# Finding the strain along [001] under uniaxial stress at which Sn (I4_1/amd) has a desired uniaxial stress

Using CP2K with LDA, we searched for the strain along [001] under uniaxial stress that brought the uniaxial stress of Sn (I4_1/amd) to −0.7 GPa, within a tolerance of 0.1 GPa. Only the settings -1, -0.5, +0.5 and +1 % were available for the calculations.

We started at +0.5 % and obtained 0.4 GPa. The result was too high, so the next setting was taken on the side indicated by the relation that more stretching needs more tensile stress. −1 % was then calculated, giving −0.8 GPa. This value fell within the tolerance, so the search was concluded after two runs. From interpolation between the runs, the exact target of −0.7 GPa was estimated at about −0.875 %.